Candidates from a set of 12 crystals that contain lead are calculated one at a time with PBE in the unnamed code, until one shows a Young's modulus of 55.7 GPa within 6.0 GPa.

For each candidate, the formation energy is known from earlier calculations and appears in the table below.

| candidate | structure | formation energy (eV/atom) |
|---|---|---|
| YTaPb2O6 | Amm2 | -2.32 |
| GePb3C2 | I-4m2 | 1.14 |
| SnPb3Se2S2 | Pmmm | -0.51 |
| Cd2PbP2 | P-4m2 | 0.12 |
| CdPbTe2 | R-3m | -0.34 |
| Cs2Pb2IBr5 | I4/mmm | -1.35 |
| CdPbSe2 | R-3m | -0.52 |
| Ba2ZrPbO6 | P4/mmm | -2.47 |
| SrTi2PbO6 | Pmm2 | -2.73 |
| PbTiO3 | cubic perovskite | -2.27 |
| CdPb2Te2Se | P-3m1 | -0.42 |
| SrSn2PbO6 | Pmm2 | -1.75 |

Earlier results for crystals that contain lead show that those with a higher formation energy mostly have a lower Young's modulus, and this trend guides the choice among the candidates.

1. We start with Cd2PbP2, whose Young's modulus comes out at 34.7 GPa.
2. The value falls short of the target, and we choose CdPbTe2, whose formation energy is lower at -0.34 eV/atom. It gives 46.1 GPa.
3. The straight line through the last two results meets the target at a formation energy of about -0.73 eV/atom, so CdPbSe2, with -0.52 eV/atom, comes next. It gives 56.5 GPa.

The calculation for CdPbSe2 gives 56.5 GPa, which meets the target.